The question here is which of 10 crystals with the zinc-blende structure has a lattice parameter a of 5.676 Å, within 0.050 Å, where the lattice parameter a is calculated with TPSS in VASP one candidate at a time.

Each candidate's mean atomic mass is known in advance, as shown in the following table.

```
candidate,mean atomic mass (u)
NiSb,90.2
InSb,118.3
AlAs,51.0
InAs,94.9
BiSb,165.4
CdS,72.2
TaGe,126.8
ZnS,48.7
GaP,50.3
CdTe,120.0
```

The choice is guided by a pattern seen in earlier results for crystals with the zinc-blende structure: a higher mean atomic mass mostly comes with a larger lattice parameter a.

The first candidate is ZnS, and its lattice parameter a comes out as 5.430 Å.

Below target. A candidate with a higher mean atomic mass is taken: CdS, mean atomic mass = 72.2 u, giving 5.935 Å.

From a straight line through the previous two points, the target should correspond to a mean atomic mass near 60.1 u. AlAs, with 51.0 u, is the closest candidate left and comes out at 5.708 Å.

With this result the search is complete, as this crystal is the one we set out to find.